### Choosing from crystals that contain nitrogen by band gap

To find which of 10 crystals that contain nitrogen comes within 0.060 eV of a band gap of 0.499 eV, I ran PBE in PySCF for one candidate at a time. Structure relaxation was done earlier, with PBEsol.

The table gives the known mean atomic mass of each candidate.

| candidate | mean atomic mass (u) |
|---|---|
| ScAl2In3N6 (P31m) | 43.95 |
| LuAlN2 (P4/mmm) | 57.49 |
| WN (wurtzite) | 98.92 |
| Ga5InN6 (P2/m) | 45.62 |
| GaInSbN (P3m1) | 80.08 |
| YAlN2 (P4/mmm) | 35.98 |
| AlB3N4 (P-43m) | 14.43 |
| ScAlGaN3 (P3m1) | 30.61 |
| ScZrN2 (P4/mmm) | 41.05 |
| Ti4WCN4 (P3m1) | 44.33 |

Earlier results for crystals that contain nitrogen point to a rule that holds for most of them: a higher mean atomic mass goes with a smaller band gap. The candidates were picked on that basis.

Ti4WCN4 comes first. The calculation gives 0.000 eV.

The value is too low, so a lower mean atomic mass is needed. YAlN2, at 35.98 u, gives 0.500 eV.

This crystal is the one being sought, so the search ends after two runs.